Task: find the pressure that brings the mean nearest-neighbour distance of AlNi (CsCl type) to 2.456 Å (tolerance 0.002 Å). Method: PET-OMAD-S, program: UPET 0.3.1. The set of settings for which results can be obtained is limited to 0, 2.5, 5 and 7.5 GPa.

First run: 0 GPa, result 2.480 Å. With the value too high, the next setting is chosen on the side indicated by physics: pressure usually brings the atoms closer together. This gives 2.5 GPa, with the result 2.467 Å. The linear estimate from the last two runs is about 4.6 GPa. The next run is at the nearest setting, 5 GPa, and gives 2.455 Å. The tolerance is met, so no further run is needed.